This search looks for the biaxial strain in the (010) plane that brings the mean nearest-neighbour distance of NbWSi4 (Amm2) to 2.6220 Å within 0.0010 Å. All runs use PET-OMat-S in UPET 0.3.1. Only the settings 0, +0.75, +1.5 and +2.25 % were available for the runs.

With the setting at 0 %, the first result is 2.5981 Å.

It is known that stretching a crystal usually moves its atoms apart. With the current value too low, this points to +0.75 %, and the result there is 2.6063 Å.

Drawing a straight line through the last two results puts the target at about +2.19 %. Of the available settings, +2.25 % is nearest, and it gives 2.6221 Å.

That result lies close enough to 2.6220 Å, so no further run is needed.